Searching crystals that contain germanium for a crystal with a given minimum direct gap

The search covers 10 crystals that contain germanium and stops at one whose minimum direct gap is 2.643 eV, within 0.100 eV. Calculations use PBEsol in VASP, one candidate per run. Earlier calculations provide the mean nearest-neighbour distance for the candidates as follows.

| candidate | mean nearest-neighbour distance (Å) |
|---|---|
| Si3Ge (Imm2) | 2.3621 |
| ZrGe5Pb4 (I-4) | 2.6916 |
| Ca2SiGeO6 (Fm-3m) | 1.9526 |
| Hf3GeO8 (R-3) | 1.9661 |
| MgGeO3 (C2/c) | 1.8050 |
| Cs4ZrGeCl12 (R-3m) | 2.6596 |
| Cd4GeS6 (Cc) | 2.3815 |
| Mg2SiGeO6 (R3) | 1.8533 |
| Ba2GeTe3 (P-3m1) | 3.2837 |
| Ti3GeO8 (C2) | 1.7761 |

Earlier results for crystals that contain germanium show that those with a larger mean nearest-neighbour distance mostly have a smaller minimum direct gap. The search uses this to choose the next candidate. The first run, for Mg2SiGeO6, yields a minimum direct gap of 4.799 eV. Too high. The next candidate, Cs4ZrGeCl12, has a larger mean nearest-neighbour distance of 2.6596 Å and gives 2.588 eV. The value meets the target 2.643 eV within the tolerance, so this crystal is the result of the search.